Screening of crystals that contain boron for a chosen maximum zone-centre phonon frequency without LO shift

To find which of 10 crystals that contain boron has a maximum zone-centre phonon frequency without LO shift of 528.06 cm⁻¹ within 20.00 cm⁻¹, I calculated the candidates one by one using MACE at the MACE-MPA-0 level.

Earlier calculations give the volume per atom for every candidate, as shown below.

| candidate | structure | volume per atom (Å³) |
|---|---|---|
| Mn2GeB | Pmn2_1 | 11.2 |
| Mn4AlGaB4 | Cmmm | 9.2 |
| W3MoB8 | P3m1 | 9.3 |
| B6Sb | R-3m | 10.6 |
| CrBO3 | R-3c | 9.0 |
| AlInBAs3 | P3m1 | 22.3 |
| ScTaBO | P-6m2 | 11.8 |
| MnCrB7C | Pm | 7.3 |
| Al3Ga2BN6 | P3m1 | 10.2 |
| FeMoB2 | Pmc2_1 | 9.3 |

Earlier results for crystals that contain boron show that those with a larger volume per atom mostly have a lower maximum zone-centre phonon frequency without LO shift, and I used this to guide the choice.

A first calculation for B6Sb gave 869.04 cm⁻¹. To bring the value down, I chose ScTaBO, whose volume per atom is larger at 11.8 Å³. Its result was 530.98 cm⁻¹. Its value matches the target of 528.06 cm⁻¹ within the tolerance, so this is the crystal I was looking for.